Target: a density of 7.632 g/cm³ for Hf2Ti3O10 (R-3m), within 0.020 g/cm³, reached by adjusting the pressure. Each run is an r2SCAN+rVV10 calculation in VASP. Calculations are possible at 0, 5, 10 and 15 GPa and at no other setting.

A first run at 0 GPa gives 7.502 g/cm³. So far the result is too low. It is known that pressure raises the density. The next setting was therefore 10 GPa, which gave 7.757 g/cm³. A straight line through the last two runs reaches the target at about 5.1 GPa. The nearest available setting, 5 GPa, gives 7.631 g/cm³. This is close enough to the target. The search was completed in three runs.